**Looking through sheets that contain sulfur for the right minimum direct gap**

The task here is to pick out, from 12 sheets that contain sulfur, one with a minimum direct gap of 0.330 eV to within 0.070 eV. The minimum direct gap is calculated one crystal after another, using LDA in CP2K.

Here is the mean nearest-neighbour distance for each candidate, taken from earlier calculations.

```
candidate           form  mean nearest-neighbour distance (Å)
InS         single layer                                 2.50
BiSbS3          3 layers                                 2.72
GaIn5S6     single layer                                 2.44
Sc2TeSeS    single layer                                 2.61
ZrTiSn2S8   single layer                                 2.44
Ga4Se3S     single layer                                 2.39
HgSnS2      single layer                                 2.53
Pb4SeS3     single layer                                 2.72
Mo4Te2SeS5  single layer                                 2.44
Ge2Sb2S5    single layer                                 2.64
ScGaS3      single layer                                 2.31
Sn2SeS      single layer                                 2.60
```

The choice leans on earlier results for sheets that contain sulfur, where a larger mean nearest-neighbour distance has mostly meant a smaller minimum direct gap. Candidate 1 is Sn2SeS, with a minimum direct gap of 1.005 eV. Too high. Going to a larger mean nearest-neighbour distance, I picked BiSbS3 (2.72 Å), which gives 0.317 eV. This crystal fits the target of 0.330 eV. The search ends here.